This section seeks the biaxial strain in the (110) plane at which PbO (P4/nmm) attains a density of 9.05 g/cm³, to within 0.05 g/cm³, using rVV10 as implemented in the unnamed code. Calculations are available only at -1.5, 0, +1.5 and +3 %, so the answer can be given only in terms of these settings.

A first calculation at 0 % gives a value of 8.92 g/cm³.

It is established that stretching a crystal usually lowers its density. As the value found up to this point is too low, the search continued at -1.5 %, where the calculation gave 9.15 g/cm³. Since the target of 9.05 g/cm³ falls between the results at -1.5 % and 0 %, two adjacent settings, and neither is within the tolerance, the search concludes without a match. The nearer of the two is -1.5 %, which gave 9.15 g/cm³, and a linear interpolation suggests that the target would be reached near -0.8 %.